The goal is a volume per atom of 34.67 Å³ for AlGaInBiSb4 (Aem2), give or take 0.03 Å³. The question is what biaxial strain in the (100) plane gets there. We use PET-OMat-S calculations in UPET to find out. Runs were possible at a fixed set of settings only. These were -3, -2, -1 and 0 %.

At -1 %, the calculation gives 35.04 Å³.

It is known that stretching a crystal usually gives it more volume. With the value too high, the search turns to -3 %. The result there is 34.67 Å³. This is close enough to the target of 34.67 Å³. The search stops after two runs.